# A screen of crystals that contain scandium for a given elastic constant C11

We look for an elastic constant C11 of 88.5 GPa, within 7.0 GPa, among 17 crystals that contain scandium. Each candidate is calculated separately. The method is HSE06, the unnamed program. The table shows the formation energy for each candidate. These values come from earlier calculations.

| candidate | structure | formation energy (eV/atom) |
|---|---|---|
| ScAgO2 | R-3m | -2.4022 |
| ScAgS2 | P3m1 | -1.4327 |
| Ca2ScBiO6 | R-3 | -2.4681 |
| Sc3CuO | Pm-3m | -1.3168 |
| Mg2Sc6N | Fm-3m | -0.4771 |
| Sc4GaN5 | R-3m | -1.6783 |
| ScHfAl | P4/nmm | -0.2327 |
| Mg2Sc6C | Fm-3m | -0.2661 |
| La3ScO | Pm-3m | -1.1547 |
| ScAuO2 | R-3m | -2.3336 |
| Sc3ZnO | Pm-3m | -1.4467 |
| MgScCu2 | Heusler | -0.2058 |
| YScCO | P6_3mc | -1.9593 |
| ScHfSn | P4/nmm | -0.5696 |
| ScSiO | R-3m | -2.1800 |
| MgSc3O | Pm-3m | -1.2624 |
| Mg2Sc6O | Fm-3m | -0.6667 |

For crystals that contain scandium, earlier results link formation energy and elastic constant C11. Where the formation energy is higher, the elastic constant C11 is mostly lower. This helps us pick candidates.

Our first choice is Sc3ZnO. The calculated elastic constant C11 is 217.4 GPa. This is too high. So we pick a crystal with a higher formation energy: Mg2Sc6C, with -0.2661 eV/atom. It gives 91.6 GPa. So this is the crystal we were looking for.